The task is to find a crystal among 10 crystals of space group R-3c whose band gap is 3.017 eV. A deviation of 0.200 eV is allowed. We calculate one candidate after another with AM05 in VASP.

Earlier calculations give the volume per atom of every candidate. These values are listed below.

\begin{tabular}{lr}
\hline
candidate & volume per atom (Å³) \\
\hline
InBO3 & 10.569 \\
AlF3 & 11.443 \\
LaGaO3 & 11.723 \\
Zr3C & 18.401 \\
LiTaO3 & 10.688 \\
YAlO3 & 10.064 \\
LiBiO3 & 12.200 \\
Al2O3 & 8.570 \\
Zr3N & 17.663 \\
AlCl3 & 20.529 \\
\hline
\end{tabular}

Earlier results for crystals of space group R-3c show a trend. Those with a larger volume per atom mostly have a smaller band gap. We use this to choose the next candidate. We start with YAlO3. The result is 5.068 eV. This is too high. So we pick a crystal with a larger volume per atom: LiBiO3, with 12.200 Å³. It gives 0.633 eV. By a straight line through the last two results, we need a volume per atom of about 11.052 Å³. LiTaO3 has 10.688 Å³, the nearest value left. Its result is 3.208 eV. The result is close enough to the target. This crystal is the answer.